**Which of the crystals of space group C2/m comes closest to the wanted Young's modulus**

We want to find, among 10 crystals of space group C2/m, one whose Young's modulus is 211 GPa to within 4 GPa. Each candidate is calculated in turn with MEAM in LAMMPS 22 Jul 2025. We start from the volume per atom of each candidate, which earlier calculations provide, as shown in the following table.

| candidate | volume per atom (Å³) |
|---|---|
| Ni3Pd2 | 12.68 |
| MnFeCo2Ni4 | 11.26 |
| NiPd | 13.08 |
| Cu2Pd5 | 13.65 |
| MnCoNi6 | 11.15 |
| Ni3Cu4 | 11.41 |
| Ni2Cu3 | 11.44 |
| CoNi5 | 10.97 |
| MnFe2Co2 | 11.53 |
| MgAl4 | 17.78 |

To pick candidates, we rely on what earlier results for crystals of space group C2/m show: those with a larger volume per atom mostly have a lower Young's modulus.

For Ni3Cu4, the first candidate, the calculation yields 178 GPa.

Below target. The next choice is CoNi5, with a smaller volume per atom of 10.97 Å³. Its result is 241 GPa.

A straight line through the last two results puts the target at a volume per atom of about 11.18 Å³. Of the remaining candidates, MnCoNi6 comes nearest with 11.15 Å³, and it gives 213 GPa.

With this result the search is complete, as this crystal is the one we set out to find.